Which of 12 crystals of space group P-3m1 has a bulk modulus of 26.86 GPa, to within 1.00 GPa? Candidates are calculated one after another with rVV10 in the unnamed plane-wave code. Previous calculations give the following values of the volume per atom for the candidates.

| candidate | volume per atom (Å³) |
|---|---|
| MgGe2Br6 | 29.0 |
| NbPt3S8 | 20.0 |
| TaWS4 | 19.3 |
| ZrTeSe | 28.7 |
| YI | 35.6 |
| SbTe | 33.9 |
| PtSnS4 | 21.3 |
| Sc2Ge2S5 | 21.4 |
| PtSn3S8 | 22.4 |
| WMoSe4 | 21.4 |
| In2GeBi2Te7 | 33.4 |
| V2Pd3S8 | 23.0 |

The search is guided by earlier results for crystals of space group P-3m1: in these, a larger volume per atom is mostly accompanied by a lower bulk modulus. SbTe is taken as the starting candidate, and its bulk modulus is found to be 36.85 GPa. That is too high, so the next candidate has a larger volume per atom: YI, at 35.6 Å³. It gives 27.11 GPa. The result is within the tolerance, and the search ends with this crystal.